The question here is at which strain along [100] under uniaxial stress the volume per atom of LiCdPO4 (Pnma) reaches 11.51 Å³, within 0.01 Å³. I answer it with calculations using PBEsol in VASP. Runs are possible only at the following settings: -2.25, -1.5, -0.75 and 0 %.

Starting at -0.75 %, the calculation gives 11.55 Å³. So far the result is too high. It is known that stretching a crystal usually gives it more volume. That points to -2.25 % as the next setting, and it gives 11.48 Å³. The straight line through the two latest points crosses the target at roughly -1.61 %. At -1.5 %, the nearest setting, the value is 11.51 Å³. That is close enough to the target of 11.51 Å³, and the search stops after three runs.

The runs described so far are listed below in the order in which they were done.

| strain (%) | volume per atom (Å³) |
|---|---|
| -0.75 | 11.55 |
| -2.25 | 11.48 |
| -1.5 | 11.51 |